## The formation energy across crystals that contain tin: looking for a given value

This section searches 11 crystals that contain tin for one with a formation energy of −0.447 eV/atom. A deviation of 0.080 eV/atom is allowed. Each candidate is calculated separately with r2SCAN+D3(BJ) in the unnamed plane-wave code. The table below lists the volume per atom of each candidate. These values come from earlier calculations.

```
candidate           volume per atom (Å³)
PtSnS4 (P3m1)                       21.1
TaSnS4 (P-6m2)                      21.0
CaCuAuSn2 (P2/m)                    22.4
CuSn4 (Ccce)                        23.4
MgSnO2 (P4mm)                       17.3
ZrTaSn2Se8 (P2/m)                   25.7
InAg6Sn (P4/mmm)                    18.2
Zn2SiSnO6 (R3)                      10.0
TaSnTe2Se2 (Cm)                     27.1
Si3SnO8 (Immm)                       8.8
ZnCuSn2O4 (P4/nmm)                  14.3
```

The choice of candidate follows earlier results. For crystals that contain tin, the volume per atom and the formation energy mostly rise together.

I started with ZrTaSn2Se8. The calculation gives −0.803 eV/atom. The last result is below the target. So I looked for a larger volume per atom. TaSnTe2Se2 has a volume per atom of 27.1 Å³ and gives −0.397 eV/atom. The result lies within the tolerance. This crystal is the answer, found after two runs.